This search looks for a density of 2.9 g/cm³, within 0.1 g/cm³, among 11 crystals of space group R-3m. Each candidate is calculated in turn, using PBE in VASP.

Known mean atomic mass of each candidate:

\begin{tabular}{lr}
\hline
candidate & mean atomic mass (u) \\
\hline
BiSb4 & 139.20 \\
Sc4Al & 41.36 \\
P3N2 & 24.19 \\
Be3S5 & 23.42 \\
Zn2H3 & 26.76 \\
Zr2NbN3 & 52.90 \\
GaGe & 71.18 \\
Ti2Se3 & 66.53 \\
Ga2PdS2 & 62.00 \\
ZrSn2S3 & 70.80 \\
Ga3As & 71.02 \\
\hline
\end{tabular}

Among crystals of space group R-3m, a higher mean atomic mass mostly goes with a higher density. Earlier results show this, and the search uses it.

We start with Zr2NbN3. It gives 6.4 g/cm³.

This is too high. So a crystal with a lower mean atomic mass is next: Be3S5, with 23.42 u. It gives 2.8 g/cm³.

The search is complete. This is the crystal it was looking for.